Calculations with PET-OMAD-S, run in UPET, were used to find the thickness of a film with (100) faces that brings the mean nearest-neighbour distance of TiSi (Pnma) to 2.4565 Å, allowing a deviation of 0.0008 Å. For this question the available runs cover 6.5, 9.8, 13.1 and 16.3 Å only.

The opening run is made at 9.8 Å and comes out at 2.4508 Å. The value lies below the target. With only one point it is unclear in which direction to move, so the next run is at 13.1 Å. It gives 2.4544 Å. Since the target has not yet been reached, the search continues in the same direction to 16.3 Å, where the result is 2.4565 Å. The value is close enough to the target of 2.4565 Å, which ends the search after three runs.

Below, the same runs are set out one per row, following the order in which they were made.

```json
[
  {"thickness (Å)": 9.8, "mean nearest-neighbour distance (Å)": 2.4508},
  {"thickness (Å)": 13.1, "mean nearest-neighbour distance (Å)": 2.4544},
  {"thickness (Å)": 16.3, "mean nearest-neighbour distance (Å)": 2.4565}
]
```